At what share of Si replaced by Zr does the volume per atom of SiS2 (CdI2 type) reach 22.143 Å³, within 0.200 Å³? Calculations with r2SCAN+D3(BJ) in the unnamed code were used to find out. Calculations are available only at the following settings: 0, 25, 50, 75 and 100 %.

The search begins at 25 %, which gives 19.353 Å³. Too low so far, and one point is not enough to choose a direction. The second run, at 50 %, gives 20.549 Å³.

A straight-line estimate through the last two runs lands at about 83 %. Since 75 % is the nearest available setting, that was run next, giving 21.656 Å³. The last step went the right way but not far enough, so the next run is at 100 %, further on. It gives 22.732 Å³. The search ends without a match. Settings 75 % and 100 % sit next to each other and bracket the target of 22.143 Å³, yet both miss it by more than the tolerance. Of the two, 75 % comes closest at 21.656 Å³, and linear interpolation puts the target at roughly 86 %.